# Search among crystals that contain zinc for a target reflectance at 589 nm

Goal: find among 8 crystals that contain zinc a crystal whose reflectance at 589 nm is 16 %, within 1 %. Each candidate was calculated separately with HSE06 in VASP. The table below lists the minimum direct gap of each candidate, taken from earlier calculations.

```
candidate    structure  minimum direct gap (eV)
Mg5ZnO6          P-6m2                      4.6
ZnCuAgSiSe4        I-4                      1.5
ZnSiN2          Pna2_1                      5.2
Mg4ZnSnO6        P-3m1                      1.5
ZnS             P6_3mc                      3.3
Mg4ZnHgO6        P-3m1                      2.6
ZnSnP2           I-42d                      1.7
Mg4ZnHgAs4        P3m1                      0.8
```

Earlier results for crystals that contain zinc showed that those with a larger minimum direct gap mostly have a lower reflectance at 589 nm. This guided the choice of candidates.

We started with Mg4ZnHgAs4, which gave 39 %.

This was too high, so a crystal with a larger minimum direct gap came next: Mg5ZnO6, whose minimum direct gap is 4.6 eV. It gave 6 %.

A straight line through the last two results put the target at a minimum direct gap of about 3.4 eV. The nearest remaining candidate was ZnS (3.3 eV), which gave 15 %.

It was within the tolerance, so this crystal was the one sought and the search stopped.